At which biaxial strain in the (11-20) plane does GaAs (wurtzite) have an in-plane stress of −3.518 GPa? We accept a deviation of 0.500 GPa. The calculations use PBEsol in VASP. You can run the calculation at -3, -1.5, +1.5 and +3 %, but at no other setting.

We start at +1.5 %. The result is 2.199 GPa.

So far the result is too high. We use a known fact here: more stretching needs more tensile stress. This points to −1.5 %, which gives −2.336 GPa.

The step helped, but not enough. The next run is further on, at −3 %. It gives −4.671 GPa.

The search ends without a match. The results for −3 % and −1.5 % enclose −3.518 GPa, but both miss the tolerance. We report −3 %, which gives −4.671 GPa. A straight line between the two points gives roughly −2.3 %.